## Searching crystals of space group R-3m for a target Young's modulus

We search 14 crystals of space group R-3m for a Young's modulus of 117.32 GPa within 10.00 GPa, running PET-OMat-S in UPET for one candidate after another.

The volume per atom of each candidate is known from earlier calculations:

```
candidate	volume per atom (Å³)
NiRuSi4	14.340
Li2Mg4NiPt	16.216
TaNb4C5	11.391
Sc6InN7	11.742
Cu3Pd2	13.392
GaIn4Sb4As	26.894
KLi6Sc	27.671
Co3Pd2Si10	14.123
K4PbP2	39.151
Hf3RuN4	11.102
K4SnP2	38.067
Na4PdPt	27.021
ZrNb3N4	11.301
Zr2Nb2MoC5	11.819
```

Earlier results for crystals of space group R-3m show that those with a larger volume per atom mostly have a lower Young's modulus. This guides the choice of the next candidate.

We start with TaNb4C5. Its Young's modulus comes out as 403.54 GPa.

Above the target, so the search turns to a larger volume per atom. Na4PdPt, at 27.021 Å³, yields 20.08 GPa.

Too low. The next candidate, Li2Mg4NiPt, has a smaller volume per atom of 16.216 Å³ and gives 80.71 GPa.

That is too low, so a crystal with a smaller volume per atom comes next: Cu3Pd2, with a volume per atom of 13.392 Å³. It gives 146.12 GPa.

From a linear estimate, the target lies at a volume per atom of about 14.635 Å³. Among the candidates left, NiRuSi4 is closest with 14.340 Å³, giving 89.50 GPa.

The value falls short. Co3Pd2Si10, with a smaller volume per atom of 14.123 Å³, is tried next and gives 119.28 GPa.

The search therefore ends here, with this crystal as the one sought.